Among 9 crystals of four elements, we want one with an effective electron mass of 0.057 mₑ, accepting a deviation of up to 0.004 mₑ. The candidates are run one by one with r2SCAN+SOC in the unnamed plane-wave code. Before these calculations, the structures had already been relaxed with HSE06.

Previous calculations supply the minimum direct gap of each candidate. They are summarised in the following table.

\begin{tabular}{lrr}
\hline
candidate & structure & minimum direct gap (eV) \\
\hline
Cd4HgTe4Se & Imm2 & 0.41 \\
Mg2Cd3Te3Se2 & Cm & 1.47 \\
Cd2SiSnP4 & I-4 & 1.58 \\
Mg2Zn2HgSe5 & I-4m2 & 1.29 \\
GaCdSbSe & R3m & 0.36 \\
ZnCd4Te4Se & I-4m2 & 0.84 \\
ZnInAsSe & R3m & 0.47 \\
Zn4BeTe2Se3 & Imm2 & 1.53 \\
Mg2Zn3TeSe4 & R3m & 0.85 \\
\hline
\end{tabular}

Earlier results for crystals of four elements show that those with a larger minimum direct gap mostly have a larger effective electron mass. We use this to guide the choice of candidates.

We started with Zn4BeTe2Se3, which gives 0.143 mₑ.

Too high. We therefore moved to a smaller minimum direct gap and took Cd4HgTe4Se, with 0.41 eV. It yields 0.052 mₑ.

Drawing a straight line through the last two results, we expect the target at a minimum direct gap of roughly 0.47 eV. ZnInAsSe, with 0.47 eV, is the nearest remaining candidate and gives 0.057 mₑ.

The result lies close enough to 0.057 mₑ, which makes this crystal the one we wanted. The search ended after three runs.